I tried to identify which of 12 crystals of three elements has an effective hole mass matching 1.969 mₑ within 0.070 mₑ. For this I ran GLLB-SC calculations in GPAW, one candidate at a time. For the geometry of each crystal I used structures relaxed earlier with r2SCAN.

The table below lists the band gap of each candidate, taken from earlier calculations.

| candidate | structure | band gap (eV) |
|---|---|---|
| Si3GeO8 | Pmmm | 6.603 |
| GaAlAs2 | R3m | 1.554 |
| CsPbBr3 | cubic perovskite | 2.959 |
| Hf3Si3N8 | P-6 | 4.376 |
| Cu4I3Cl | P-43m | 2.402 |
| ZnGeN2 | Pna2_1 | 3.057 |
| CaSnN2 | R-3m | 1.405 |
| HfPbO3 | cubic perovskite | 4.680 |
| LiCO2 | P2_1/c | 5.497 |
| Ba2NCl | R-3m | 2.760 |
| BaPH | R3m | 2.096 |
| TiZnN2 | P3m1 | 2.218 |

Earlier results for crystals of three elements show that those with a larger band gap mostly have a larger effective hole mass. I used this to guide my choice. I began the search with ZnGeN2 and obtained 0.491 mₑ. Because the result was too low, I looked for a larger band gap and chose LiCO2 at 5.497 eV. I got 1.989 mₑ. So this is the crystal I was searching for, and I stopped at this point.